## Solution sheet: density of crystals of space group C2

Goal: a density of 6.062 g/cm³, within 0.400 g/cm³. Candidates: 13 crystals of space group C2. Method: PET-OMat-S in UPET, one candidate per run.

The table below gives the known mean atomic mass of each candidate.

| candidate | mean atomic mass (u) |
|---|---|
| Zr7HfSi8 | 65.1 |
| V4Pd5Pt3 | 110.1 |
| K4Na4SiGe3As8 | 54.7 |
| MgBe3Ge4P8 | 36.9 |
| In3Ag7 | 110.0 |
| Li2In2SeS3 | 52.3 |
| Au9HgSn2 | 184.2 |
| AlGaCdTe2S2 | 75.5 |
| CdHg5Se6 | 132.4 |
| Ti2TaVSi6Ge2 | 53.4 |
| W2MoSi4Ge2 | 80.1 |
| Al6Sb2AsP3 | 47.8 |
| SiC | 20.0 |

The rule for crystals of space group C2 is simple. A higher mean atomic mass mostly comes with a higher density. So mean atomic mass guides the search. MgBe3Ge4P8 is calculated first. Its density is 3.233 g/cm³. The value is too low. A higher mean atomic mass should help, so we try Zr7HfSi8 (65.1 u). It gives 6.129 g/cm³. This crystal fits. The search stops here.